In this exercise, the biaxial strain in the (001) plane is varied until the strain normal to the plane of SiGe2Pb (P-4m2) equals 0.8 % within 0.1 %. The values are calculated with r2SCAN using GPAW 26.7.0. Only the settings -1, -0.5, +0.5 and +1 % may be used for runs. Intermediate values are not accessible.

We begin at +1 %, which yields −0.9 %. Because a crystal that is stretched in a plane usually gets thinner across it, a result that is too low tells us on which side of the current setting to look. The next run uses +0.5 % and yields −0.4 %.

Drawing a straight line through the two most recent points, we expect the target at roughly −0.70 %. The closest setting we can use is −0.5 %. It gives 0.4 %. A straight line through the last two runs reaches the target at about −1.00 %. The nearest available setting is −1 %, which gives 0.8 %. The result therefore meets the target within the tolerance. In total, four runs were needed.